**Tuning the density of TiSnSe4 (P3m1) by biaxial strain in the (0001) plane**

Problem: find the biaxial strain in the (0001) plane for which the density of TiSnSe4 (P3m1) equals 5.37 g/cm³ within a tolerance of 0.01 g/cm³. Calculations use PET-MAD-S 1.6+D3(BJ) in UPET 0.3.1. Consider only -1, 0, +1 and +2 %, since runs at any other setting are not possible here.

The first run, at 0 %, gives 5.50 g/cm³.

With the value too high, the next setting is chosen on the side indicated by the fact that stretching a crystal usually lowers its density. This is +2 %, and the result is 5.37 g/cm³.

This meets the target of 5.37 g/cm³ within the tolerance. The search ends after two runs.